We sought the pressure at which the density of ThB12 (Fm-3m) reached 5.72 g/cm³ to within 0.01 g/cm³, using SevenNet-l3i5 calculations in SevenNet. Only the settings 0, 2.5, 5 and 10 GPa were accessible to the calculations.

Starting at 0 GPa, we obtained 5.48 g/cm³. So far the value had been too low. As pressure raises the density, the search continued at 5 GPa, where the result was 5.61 g/cm³. From a straight line through the last two points, the target lay at about 9.2 GPa. The run at 10 GPa, the nearest setting, gave 5.73 g/cm³. This met the target of 5.72 g/cm³ within the tolerance after three runs in total.